Search over strain along [110] under uniaxial stress for a target volume per atom of W (bcc)

Target: volume per atom of W (bcc) equal to 15.659 Å³ (tolerance 0.007 Å³). Varied: strain along [110] under uniaxial stress. Method: PBEsol, GPAW. The data set contains runs at -1.5, -1, -0.5 and 0 % and at no other settings.

At 0 %, the first calculation yields 15.707 Å³.
Value so far: too high. Physically, stretching a crystal usually gives it more volume. The search therefore moves to -1 %, with the result 15.639 Å³.
From the last two points, a straight line predicts the target at about -0.71 %. Running at -0.5 %, the nearest available value, gives 15.672 Å³.
The target 15.659 Å³ is bracketed but not met. The results for -1 % and -0.5 %, two neighbouring settings, both miss the tolerance. -0.5 % is the closer of the two, with 15.672 Å³. A linear fit through both results meets 15.659 Å³ at about -0.70 %.